Calculations with PBEsol in VASP 6.6.1 are used to determine the pressure at which the Debye temperature of ZnO (rock salt) equals 541.9 K, within 2.0 K. Runs can be performed at 0, 3, 6 and 12 GPa, and at no other setting.

The search starts at 0 GPa, with a result of 494.4 K. The first run used the extreme setting at one end of the available range, and its value was already too low. Only settings on one side of it could therefore raise the value, and the next run used 3 GPa, which gave 507.9 K. Linear estimation from the last two runs places the target near 10.6 GPa. The closest available setting, 12 GPa, gives 541.0 K. The deviation from the target is within the tolerance. The search therefore ends.